Calculations with PBEsol in Quantum ESPRESSO were made to find at which share of Se replaced by S the formation energy of HfPtSe4 (single layer) would come to -0.8318 eV/atom, with a tolerance of 0.0070 eV/atom. Only the settings 0, 12.5, 62.5, 87.5 and 100 % were open to calculation.

At 100 %, the first calculation yielded -0.9905 eV/atom. The opening run sat at the limit of the available settings and fell short of the target. With every remaining setting lying on one side, 62.5 % followed and gave -0.9458 eV/atom. The last step had gone the right way but not far enough, so the next run went further, to 12.5 %, and gave -0.8347 eV/atom. Since the value was within the tolerance, the search concluded, having required three runs in all.